## Finding a given transverse speed of sound within crystals of space group F-43m

Which of 13 crystals of space group F-43m has a transverse speed of sound of 3.2 km/s, within 0.2 km/s? The transverse speed of sound is calculated with PBEsol in GPAW, one candidate at a time. For each candidate, the mean nearest-neighbour distance from earlier calculations is as follows:

| candidate | mean nearest-neighbour distance (Å) |
|---|---|
| LuInCuAu | 2.8803 |
| BaSrZnTeO6 | 2.1269 |
| CsNaGeH6 | 1.9159 |
| TaRuWMo | 2.7167 |
| KGaIn2 | 3.2042 |
| CaLiAlAg | 2.9285 |
| Si7PbC8 | 1.9099 |
| Si7SnC8 | 1.9045 |
| TiAlIrRu | 2.6157 |
| Si7GeC8 | 1.8943 |
| CsNaGeCl6 | 2.5032 |
| LiTiFePt | 2.5577 |
| Fe2CoGe | 2.4464 |

Earlier results for crystals of space group F-43m show that a larger mean nearest-neighbour distance mostly goes with a lower transverse speed of sound. This guides the choice.

The search starts with CsNaGeCl6, which gives 1.7 km/s.

Below the target. Next is BaSrZnTeO6, whose mean nearest-neighbour distance is smaller at 2.1269 Å, giving 3.2 km/s.

This crystal fits the target, and no further candidates are needed.